# Matching a density within crystals that contain niobium

This search goes through 10 crystals that contain niobium until one reaches a density of 6.4 g/cm³ within 0.3 g/cm³. Calculations use PBEsol in Quantum ESPRESSO, one candidate at a time. The table below lists the known mean atomic mass for every candidate.

| candidate | structure | mean atomic mass (u) |
|---|---|---|
| Cs2NbSbO6 | P4/mmm | 57.6 |
| Nb2Ge3C5 | R3m | 46.4 |
| NbAl10Mo | R-3 | 38.2 |
| NbW | Cmme | 138.4 |
| NbCr2N3 | Immm | 39.8 |
| NbAlO4 | P2_12_12 | 30.6 |
| Nb2AsP | Cc | 72.9 |
| TaNbC2 | P4/mmm | 74.5 |
| Sr2NbBiO6 | Pmm2 | 57.3 |
| ZrNbC | R3m | 65.4 |

In earlier results for crystals that contain niobium, the density is mostly higher where the mean atomic mass is higher. The search relies on this within these crystals.

First, ZrNbC is calculated, giving a density of 7.1 g/cm³. Too high. The next candidate, Cs2NbSbO6, has a lower mean atomic mass of 57.6 u and gives 6.9 g/cm³. Joining the last two results by a straight line gives a mean atomic mass of about 38.1 u. NbAl10Mo, with 38.2 u, is nearest among those left and yields 4.1 g/cm³. From a linear estimate, the target lies at a mean atomic mass of about 54.1 u. Among the candidates left, Sr2NbBiO6 is closest with 57.3 u, giving 5.7 g/cm³. The search was aimed at 6.4 g/cm³ and is now closed without a result. Going by the results and the rule used to pick candidates, the mean atomic mass should lie between 57.3 u and 57.6 u. No untried candidate sits in that interval. The best approach came from Cs2NbSbO6, with 6.9 g/cm³.